For ZrHf2TiO8 (I-42m), we search for the biaxial strain in the (001) plane at which the minimum direct gap equals 3.21 eV within 0.01 eV. All runs use revPBE in SIESTA. We take the crystal structures from an earlier relaxation with PBE. Only 0, +1, +2 and +3 % are available as settings for the runs.

We begin with 0 %. The result is 3.46 eV.

The run at the extreme setting returns a value above the target. This leaves settings on one side only, and the next candidate there is +1 %. It yields 3.38 eV.

Through the last two results, a straight line hits the target near +3.1 %. At +3 %, the nearest setting we can use, we get 3.21 eV.

With this run the target 3.21 eV is met within the tolerance. The search is complete after three runs.